Finding a crystal with a given volume per atom among crystals of space group I4mm

The search covers 9 crystals of space group I4mm, with the goal of a volume per atom of 22.3 Å³ within 0.5 Å³. One candidate at a time is calculated with HSE06, run in the unnamed code. The mean atomic mass is already known for each candidate and is listed in the following table.

```
candidate    mean atomic mass (u)
Ti3NbGe2                    63.63
SrPb3O4                     96.65
SrAgGe3                     82.68
Y4Cu4Se3SO4                 58.92
SrRhGe3                     81.68
BaAl2AuGe                   92.18
ZrTi3Ge2                    63.35
BaCa3Sb2O                   73.87
In4BiSb3                   129.19
```

The search is guided by a trend seen in earlier results for crystals of space group I4mm, where a higher mean atomic mass mostly comes with a larger volume per atom.

Starting with ZrTi3Ge2, we obtain 17.1 Å³. The value is below the target. The next candidate therefore has a higher mean atomic mass: SrAgGe3, at 82.68 u, gives 22.1 Å³. This is the crystal the search was looking for, so no further candidates need to be checked.